It is to be found which of 11 crystals that contain titanium reaches a formation energy of -2.932 eV/atom to within 0.100 eV/atom. For this, r2SCAN+rVV10 calculations in the unnamed plane-wave code are run on one candidate at a time.

Values of volume per atom from earlier calculations are given below for each candidate.

\begin{tabular}{lrr}
\hline
candidate & structure & volume per atom (Å³) \\
\hline
TiCoCl6 & R3 & 22.6 \\
Ti2VSe2S4 & P3m1 & 19.6 \\
ZrTi5N6 & C2/m & 9.9 \\
Ca2TiSnO6 & Fm-3m & 12.1 \\
Ti2CdPb & Pmmm & 19.2 \\
KLaTi2O6 & I-42m & 11.8 \\
Hf3TiS8 & P-3m1 & 21.6 \\
TiTaTe2Se2 & P-6m2 & 24.9 \\
BaTiO3 & cubic perovskite & 12.6 \\
TiAlNiCu & F-43m & 12.8 \\
Ti2Se2C & I4/mmm & 19.4 \\
\hline
\end{tabular}

Earlier results for crystals that contain titanium show that those with a larger volume per atom mostly have a higher formation energy. This trend is used to guide the choice of candidates.

A first calculation was made for Ti2VSe2S4, giving -1.326 eV/atom. That is too high, so the next candidate should have a smaller volume per atom: Ca2TiSnO6, with a volume per atom of 12.1 Å³. It gives -2.922 eV/atom. Since this crystal meets the target, it is taken as the result of the search, which required two runs.